At which share of C replaced by Ge does the density of SnC (zinc blende) come to 6.808 g/cm³, within 0.060 g/cm³? We answer this with calculations using PBEsol in VASP. The setup permits runs at 0, 25, 50, 75 and 100 %. No intermediate or further settings enter the calculation.

Starting at 75 %, we find 5.864 g/cm³.

The result falls short of the target. We test 100 % to learn which way the value moves and get 5.561 g/cm³.

Wrong direction. The next run goes to 50 %, on the opposite side, and returns 6.178 g/cm³.

The last step goes the right way but not far enough, so we continue to 25 %. It gives 6.477 g/cm³.

The direction is right and the step too small. We run next at 0 %, which yields 6.806 g/cm³.

This lies within the tolerance, and the search ends after five runs.